We calculate the elastic constant C33 of 14 crystals of space group P-6m2 one by one with PET-OMat-S in UPET 0.3.1 until one reaches 197.4 GPa within 20.0 GPa. The table below collects the volume per atom of every candidate from earlier calculations.

| candidate | volume per atom (Å³) |
|---|---|
| Ni2PI | 16.77 |
| Na6GeS | 25.99 |
| Cu2AgSb | 18.21 |
| HfCo6Si3Ge3 | 12.56 |
| CoCuAg2 | 14.72 |
| Cu3Au3Sn2 | 17.48 |
| Ga2Ag3Au3 | 17.62 |
| NbCo4W | 12.36 |
| TiNi6Si4 | 11.99 |
| TaW4N5 | 10.49 |
| Ni7Si4 | 11.49 |
| Fe6Si2GeSn3 | 15.68 |
| In3Ni6CuAg2 | 16.22 |
| Ba2AgAuP2 | 26.50 |

Earlier results establish a rule that holds for crystals of space group P-6m2: as the volume per atom rises, the elastic constant C33 mostly falls. This rule steers the search. The first candidate is HfCo6Si3Ge3, and its elastic constant C33 comes out as 464.5 GPa. We continue with Cu2AgSb, whose volume per atom is larger at 18.21 Å³, because the last result is too high. This yields 128.5 GPa. A straight line through the last two results crosses the target at a volume per atom near 17.05 Å³. We therefore calculate Ni2PI, whose volume per atom of 16.77 Å³ is closest, and get 126.0 GPa. Contrary to the rule of thumb, Ni2PI takes the result further from the target, which shows that the volume per atom is not all that counts. Since the result is too low, the next candidate has a smaller volume per atom. We choose CoCuAg2 (14.72 Å³) and obtain 183.8 GPa. The result matches the target within the tolerance, which identifies this crystal as the one sought.